Objective: identify which of 10 crystals that contain copper has a Young's modulus of 181 GPa, within 5 GPa. The Young's modulus is calculated for one candidate at a time with EAM in LAMMPS. The mean nearest-neighbour distance of each candidate, known from earlier calculations, is listed below.

```
candidate,structure,mean nearest-neighbour distance (Å)
Ti2AlCu,P4/mmm,2.7664
Cu9Au2Pt,P-3m1,2.6004
CuAu7,C2/m,2.7879
Al12Cu3Pt,Im-3m,2.7825
NiCu6Pt,P-6m2,2.5175
Co2NiCu,P4/mmm,2.5127
Al5Cu,Cmmm,2.6826
AlCuPt6,P4/mmm,2.7065
Co2NiCu2,Imm2,2.5046
Co2Ni2Cu,Immm,2.4888
```

For crystals that contain copper, earlier results indicate that mean nearest-neighbour distance and Young's modulus mostly move in opposite directions: a larger mean nearest-neighbour distance goes with a lower Young's modulus. This relation is used to select candidates.

Candidate 1: Ti2AlCu. Calculated Young's modulus: 72 GPa. The value is too low. NiCu6Pt, with its smaller mean nearest-neighbour distance of 2.5175 Å, is calculated next and yields 151 GPa. To raise the result, Co2Ni2Cu is chosen, whose mean nearest-neighbour distance is smaller (2.4888 Å). Its value is 189 GPa. From a linear estimate, the target corresponds to a mean nearest-neighbour distance near 2.4948 Å. Co2NiCu2, with 2.5046 Å, is the nearest remaining choice and gives 178 GPa. This is the crystal that was looked for. No further candidates are examined.